One at a time, 16 crystals of space group P3m1 are calculated with PW91 in VASP until one gives a mean nearest-neighbour distance of 1.91 Å within 0.02 Å.

Below, the candidates are listed with their known mean atomic mass.

| candidate | mean atomic mass (u) |
|---|---|
| VSnPbC | 97 |
| SiC | 20 |
| AgRhRu2 | 103 |
| Cd3TeSeS | 96 |
| Cd2AsCl | 84 |
| Si3Ge | 39 |
| GaInAs2 | 84 |
| Ba3SrTaNbO9 | 61 |
| Si2GeSn | 62 |
| TiTaSi | 86 |
| HfMoPC | 79 |
| Si3Ge2C | 40 |
| SiSnPbC | 92 |
| Co2AgRh | 82 |
| HfMoCO | 76 |
| Zn2CdHgS4 | 72 |

Within crystals of space group P3m1, previous results link a higher mean atomic mass mostly to a larger mean nearest-neighbour distance. The next candidate is chosen with this in mind.

We begin with TiTaSi, obtaining 2.70 Å.

Since the value is too high, SiC is tried next, having a lower mean atomic mass of 20 u. It yields 1.90 Å.

Since this agrees with the target of 1.91 Å, the search ends with this crystal.